The aim here is to find the pressure that gives Al4SbAsP2 (Pmm2) a volume per atom of 21.507 Å³ within 0.080 Å³. All calculations were done with PBEsol in GPAW. Only 0, 1.5, 3 and 6 GPa can be used as settings.

At 3 GPa, the first calculation yields 22.194 Å³. I found the value to be too high. As pressure lowers the volume per atom, the next setting to try was 6 GPa, and it gave 21.476 Å³. This falls within the tolerance, which ends the search after two runs.